For Hf4CN3 (Cmmm), which share of Hf replaced by Zr brings the lattice parameter c to 3.2425 Å, within 0.0020 Å? We calculate it with PBE, using the unnamed code. Any run has to use one of 0, 25, 50, 75 and 100 %. Settings in between are not available.

At 75 % the result is 3.2602 Å. Too high, and with a single point the direction is unclear. A second run at 100 % gives 3.2701 Å. A linear estimate through the last two runs points to about 30 %. We run the nearest setting, 25 %, and obtain 3.2422 Å. That lands within the tolerance around the target 3.2425 Å, and we stop.